The question is which of 10 crystals that contain tungsten has a density of 9.803 g/cm³, to within 0.300 g/cm³. To answer it, we calculate the density candidate by candidate, using PBEsol in GPAW. The table below lists the mean atomic mass of each candidate, which we already know.

| candidate | structure | mean atomic mass (u) |
|---|---|---|
| TaWN2 | P-6m2 | 98.2 |
| TiW2MoSi5 | Cm | 72.4 |
| Cr2WB3 | C2/m | 53.4 |
| HfWN2 | P4/mmm | 97.6 |
| Ta2RuW | P4/mmm | 161.7 |
| NbW2 | I4/mmm | 153.5 |
| CuIrW2 | Pmm2 | 155.9 |
| NbWSiC | R3m | 79.2 |
| W2C | CdI2 type | 126.6 |
| Ta2Co9W | R3m | 89.7 |

To choose well, we use what earlier results show for crystals that contain tungsten, namely that a higher mean atomic mass mostly comes with a higher density. The first candidate is Ta2RuW, which gives 16.750 g/cm³. That is too high, so next we try a crystal with a lower mean atomic mass: NbWSiC, whose mean atomic mass is 79.2 u. It gives 9.834 g/cm³. This crystal meets the target of 9.803 g/cm³, so no more candidates need to be checked. In total the search took two runs.